Which of 15 crystals that contain arsenic reaches a band gap of 0.45 eV, within 0.05 eV? SCAN calculations in GPAW 26.7.0 test one candidate at a time. Structures come from an earlier relaxation with PBEsol. Already known for all candidates is the mean atomic mass:

| candidate | structure | mean atomic mass (u) |
|---|---|---|
| TaAs | zinc blende | 128 |
| Al2InSbAs2 | P3m1 | 73 |
| Ga3AlAs4 | I-42m | 67 |
| GaInAs2 | P3m1 | 84 |
| GaIn2As2P | Cm | 80 |
| InAs | rock salt | 95 |
| MgAs2O6 | P4_2/mnm | 30 |
| Al2GaInAs3P | Amm2 | 62 |
| AlIn3As2P2 | Cm | 73 |
| Al2BSbAs2 | Imm2 | 56 |
| GaInBAs3 | P3m1 | 70 |
| Al2SbAs | P3m1 | 63 |
| Ga3Sb3As4P2 | Cm | 78 |
| BAs | zinc blende | 43 |
| KZnAs | P6_3/mmc | 60 |

Earlier results for crystals that contain arsenic show that a higher mean atomic mass mostly goes with a smaller band gap, which guides the choice.

First up is TaAs, at 0.00 eV.

Since the result falls short of the target, the next candidate is chosen with a lower mean atomic mass. This is InAs, with a mean atomic mass of 95 u, and its calculation yields 0.00 eV.

To go up, the next choice is Al2InSbAs2, whose mean atomic mass of 73 u is lower. It gives 0.65 eV.

The linear estimate from the last two results is a mean atomic mass of about 80 u. The closest remaining candidate is GaIn2As2P, at 80 u: 0.45 eV.

With 0.45 eV, GaIn2As2P meets the target of 0.45 eV after four runs.